## Finding the pressure that gives Nb3VN4 (R-3m) a chosen mean nearest-neighbour distance

Calculations with PET-MAD-S 1.6 in UPET seek the pressure at which the mean nearest-neighbour distance of Nb3VN4 (R-3m) equals 2.1363 Å, within 0.0020 Å. Runs can be made at 0, 4, 8 and 16 GPa only.

A first calculation at 0 GPa yields 2.1573 Å. The last result was too high. In general, pressure usually brings the atoms closer together. This led to 4 GPa as the next setting, with a result of 2.1466 Å. A linear estimate from the last two runs puts the target near 7.9 GPa. The closest setting is 8 GPa, which gives 2.1365 Å. This is within the tolerance, and the search ended.

Each run described above is listed below. The rows follow the order of the runs.

| pressure (GPa) | mean nearest-neighbour distance (Å) |
|---|---|
| 0 | 2.1573 |
| 4 | 2.1466 |
| 8 | 2.1365 |